Volume per atom as a selection criterion for crystals of space group Pmmm

This section describes a search among 15 crystals of space group Pmmm for a volume per atom of 8.409 Å³, with a tolerance of 0.600 Å³. Calculations are performed with PBE in VASP, one candidate at a time.

Before the search, the mean atomic mass of each candidate is already available, as shown in the following table.

```
candidate	mean atomic mass (u)
YScGaN3	41
Ta5Nb	166
YScAlN3	34
Al3NiRu2	57
Cd2Sn2TeSe3	103
Mn2CoNi	57
YScInN3	48
Cr3GaB4	34
HfVGa4	85
Cu3Ag3AsN	75
Si3GeO8	24
MnFePt2	125
Fe3Ni3Pt2	92
ZrTaC2	74
LaYCo10	68
```

Among crystals of space group Pmmm, earlier results show that the volume per atom is mostly larger where the mean atomic mass is higher. The candidates are chosen with this in mind. The first candidate is YScAlN3, for which a volume per atom of 11.788 Å³ is obtained. The last result exceeds the target. A candidate with a lower mean atomic mass is therefore calculated: Si3GeO8 (24 u), which yields 8.462 Å³. The search ends here, since this crystal reaches the target of 8.409 Å³ within the tolerance after two runs.